To find the crystal among 12 crystals of space group R3m whose Fermi velocity is 4.59 ×10⁵ m/s, within 0.06 ×10⁵ m/s, the candidates were calculated one by one with VASP at the LAK level. Before these calculations, the structures of the crystals had been relaxed with a different method, r2SCAN. For each candidate, the mean atomic mass is already known, as shown in the table below.

```
candidate  mean atomic mass (u)
ZrMoSiC                    56.8
AgAuSeS                   104.0
HfTiC                      79.5
TaWSiC                    101.2
TiTaC                      80.3
ZnCuSe2                    71.7
CrMoSiC                    47.0
TaSiC2                     58.3
HfMoSiC                    78.6
NaTiO2                     25.7
ScNbCS                     45.5
ZrMoCN                     53.3
```

The choice of candidates was guided by earlier results for crystals of space group R3m, which show that those with a higher mean atomic mass mostly have a higher Fermi velocity as well.

1. The search begins with ZrMoSiC, for which the calculation gives 3.11 ×10⁵ m/s.
2. Since the result is too low, I chose a crystal with a higher mean atomic mass next, namely AgAuSeS (104.0 u), and it gives 4.58 ×10⁵ m/s.

As this falls within the allowed deviation from 4.59 ×10⁵ m/s, this crystal is the one that was sought, and the search stopped here.